Band gap of CeO2 (fluorite) as a function of pressure

At what pressure does the band gap of CeO2 (fluorite) come to 4.40 eV, within 0.01 eV? To answer this, we carried out PBE0 calculations with VASP 6.6.1. Before these calculations, the structures were relaxed with a different method, PBEsol. Only the settings 0, 2.5, 5 and 10 GPa are accessible in these calculations.

Starting at 0 GPa, we obtain 4.35 eV. Because the first run was made at an extreme setting and its value came out too low, the search can move in one direction only. With 5 GPa, the result is 4.45 eV.

Fitting a straight line to the last two points gives an estimate of about 2.5 GPa. The next run is at the nearest available setting, 2.5 GPa, and gives 4.40 eV. With this, the target of 4.40 eV is met within the tolerance, and the search is finished after three runs.